## Strain along [0001] under uniaxial stress and the uniaxial stress of TiCo6SiGe5 (P-6m2)

The task is to find the strain along [0001] under uniaxial stress that brings the uniaxial stress of TiCo6SiGe5 (P-6m2) to 2.715 GPa. A deviation of up to 0.600 GPa is accepted. We use SevenNet-l3i5 in SevenNet. We can compute results at -2, -1, +1 and +2 %, and at no other setting.

The search begins at +2 %, with a result of 5.741 GPa. The current result is too high. Because more stretching needs more tensile stress, the search turned to +1 %, which gave 2.947 GPa. This meets the target of 2.715 GPa within the tolerance. The search ends after two runs.